The task was to set the biaxial strain in its plane so that NbWSe2S2 (single layer) had a mean nearest-neighbour distance of 2.4795 Å, within 0.0010 Å. Calculations with PBEsol in VASP answered it. The available settings were 0, +1.5, +3 and +4.5 %. No others could be used.

The search began at +3 %, which gave 2.4695 Å. Stretching a crystal usually moves its atoms apart. The value so far was too low, so this fixed the side to search. We ran +4.5 % and obtained 2.4791 Å. This was within the tolerance. The search stopped.